The aim was to find, among 15 crystals of four elements, one whose bulk modulus is 29 GPa to within 7 GPa, calculating candidates one after another with PBEsol in the unnamed code.

Earlier calculations provide the mean nearest-neighbour distance for the candidates, as summarised in the table.

```
candidate            mean nearest-neighbour distance (Å)
Zn4TeSe2S (Cm)                                     2.400
AlGa3Bi2As2 (Cm)                                   2.528
La2TiRuO6 (P4/mmm)                                 2.089
SrLi2CdSb2 (Pmc2_1)                                2.901
ZnAlNO (Pca2_1)                                    1.870
Zn2Ge2SbP3 (C2)                                    2.374
Mg2SiGeSe6 (R3)                                    2.504
BaNaNb2O6 (P4/mmm)                                 2.172
SrNb2PbO6 (Fm-3m)                                  2.181
Mg4BeCdTe6 (Cm)                                    2.639
Al3GaIn2P6 (P3m1)                                  2.392
Sc4Au4Ge3Sn (P-43m)                                2.692
HfZn3Al2Ga (C2/m)                                  2.752
ZrHfW2O8 (P2/m)                                    1.998
La2YCu3O6 (C2/m)                                   1.937
```

Among crystals of four elements, a larger mean nearest-neighbour distance has mostly gone with a lower bulk modulus in earlier results, and this guides which candidate to try.

The first candidate is ZrHfW2O8, whose bulk modulus comes out as 232 GPa. The result exceeds the target, so the next choice was SrLi2CdSb2, with its larger mean nearest-neighbour distance of 2.901 Å. It gives 31 GPa. That is close enough to the target, 29 GPa, and the search ends with this crystal after two runs.